The aim is to find the strain along [11-20] under uniaxial stress at which WSiC2 (P3m1) has a volume per atom of 11.505 Å³ to within 0.004 Å³. Each run is a PBEsol calculation in GPAW 26.7.0. Runs are restricted to -0.5, 0, +0.5 and +1 %, with no intermediate settings possible.

A first calculation at 0 % returns 11.474 Å³. The value so far is too low. Since stretching a crystal usually gives it more volume, the next run uses +1 %, which gives 11.533 Å³. A linear estimate from the last two points gives about +0.53 %. The closest setting available, +0.5 %, gives 11.505 Å³. That matches the target of 11.505 Å³ within the tolerance, and the search stops here.